The question is which of 12 crystals that contain carbon has a bulk modulus of 194 GPa, within 8 GPa. The bulk modulus is calculated one candidate at a time with PBEsol in the unnamed code.

Earlier calculations give the volume per atom for every candidate. The following table lists them.

| candidate | structure | volume per atom (Å³) |
|---|---|---|
| V2GeC | P6_3/mmc | 11.5 |
| W2C | Pnnm | 12.3 |
| Nb2InC | P6_3/mmc | 15.5 |
| BC5 | I-4m2 | 5.9 |
| W2C | P-3m1 | 12.1 |
| Nb2SnC | P6_3/mmc | 15.5 |
| Be2C | antifluorite | 6.7 |
| Hf2SnC | P6_3/mmc | 17.0 |
| TaC | rock salt | 10.9 |
| LaC2 | I4/mmm | 16.5 |
| Ti2GeC | P6_3/mmc | 13.0 |
| Nb2GaC | P6_3/mmc | 14.2 |

Within crystals that contain carbon, the volumes per atom and bulk moduli from earlier results mostly move in opposite directions. A larger volume per atom thus points to a lower bulk modulus. This guides which candidate is tried next.

We start with W2C (P-3m1). The calculation gives 333 GPa.

The target is lower than this result. A candidate with a larger volume per atom is therefore chosen. Hf2SnC, at 17.0 Å³, gives 149 GPa.

This is too low. A crystal with a smaller volume per atom is next: Nb2InC, with 15.5 Å³. It gives 174 GPa.

A straight line through the last two results puts the target at a volume per atom of about 14.3 Å³. Of the crystals left, Nb2GaC comes nearest with 14.2 Å³, and it gives 191 GPa.

This matches the target of 194 GPa within the tolerance. It is the crystal that was sought.